## Finding the biaxial strain in the (001) plane at which WMo3O12 (Pm) has a desired band gap

The aim was to find the biaxial strain in the (001) plane at which WMo3O12 (Pm) attained a band gap of 1.507 eV within 0.040 eV. Calculations were performed with r2SCAN+rVV10 in the unnamed code. Structural relaxation had been performed beforehand with rVV10. Only the settings -2.4, -1.2, 0, +1.2 and +2.4 % were available for the calculations.

We started at 0 % and obtained 1.703 eV.

The first value was too high. To find the direction of change, a run at +2.4 % was added, yielding 2.063 eV.

A linear estimate based on the last two runs gave about -1.3 %, and the next calculation was made at the nearest setting, -1.2 %. It gave 1.501 eV.

This value fell within the tolerance, so the search was concluded after three runs.